Which of 13 crystals that contain indium has a volume per atom of 28.01 Å³, within 0.60 Å³? The volume per atom is calculated with r2SCAN+D3(BJ) in VASP, one candidate at a time.

Each candidate's mean atomic mass, known beforehand, is given below.

\begin{tabular}{lr}
\hline
candidate & mean atomic mass (u) \\
\hline
Al3In2Sb5 (R3m) & 91.94 \\
InN (zinc blende) & 64.41 \\
Ga5InS6 (Cm) & 54.65 \\
AlIn4Sb2As3 (R3m) & 95.45 \\
AlGa2In5Te3Se5 (Pm) & 94.89 \\
InAlSb2 (P3m1) & 96.33 \\
Ga2InTeSe2 (Cm) & 89.97 \\
Ga7InSe7S (P3m1) & 74.23 \\
Al3InAs4 (P-43m) & 61.93 \\
In4Se3S (Pm) & 91.03 \\
InB3N4 (C2/m) & 25.41 \\
GaIn7Te4Se4 (Pm) & 106.23 \\
InBiS3 (R3m) & 84.00 \\
\hline
\end{tabular}

Earlier results for crystals that contain indium suggest that a higher mean atomic mass usually comes with a larger volume per atom. The search uses this.

The search starts with Al3InAs4, which gives 23.80 Å³. The last result is too low. A higher mean atomic mass points to Ga7InSe7S (74.23 u), which gives 24.72 Å³. Too low. Next comes Ga2InTeSe2, with a higher mean atomic mass of 89.97 u. Result: 28.16 Å³. A match. Search finished after three runs.